Searching crystals that contain zinc for a target band gap

The task is to find which of 14 crystals that contain zinc has a band gap of 1.200 eV, within 0.200 eV. The band gap is calculated for one candidate at a time, with HISS in the unnamed plane-wave code. Before these calculations, the structures had been relaxed with HSE06.

Each candidate's mean atomic mass is given in the following table.

| candidate | mean atomic mass (u) |
|---|---|
| TiZnO3 (R-3) | 32.2 |
| TaZn2N3 (Cmc2_1) | 59.0 |
| Ba3ZnN2O (P4/mmm) | 74.5 |
| Y2ZnNiO6 (R-3) | 39.8 |
| Sr2ZnAsP (Cmc2_1) | 69.3 |
| Ba2ZnAsN (P2_1/m) | 85.8 |
| ZnSe (P6_222) | 72.2 |
| MgZn2P2 (P-3m1) | 43.4 |
| ZnSe (R3m) | 72.2 |
| Zn2Cd2SeS3 (R3m) | 66.3 |
| ZnP2 (Pna2_1) | 42.4 |
| Zn2GaNO2 (Cmc2_1) | 41.1 |
| ZnCN2 (I-42d) | 26.4 |
| ZnCd5Se6 (C2) | 91.8 |

Among crystals that contain zinc, a higher mean atomic mass mostly goes with a smaller band gap. Earlier results show this. The choice of candidate follows from it. The first candidate is Ba2ZnAsN. Its band gap comes out at 1.605 eV. That is too high. The next candidate has a higher mean atomic mass. It is ZnCd5Se6, with a mean atomic mass of 91.8 u. It gives 1.306 eV. That is the crystal looked for. No further candidates are needed.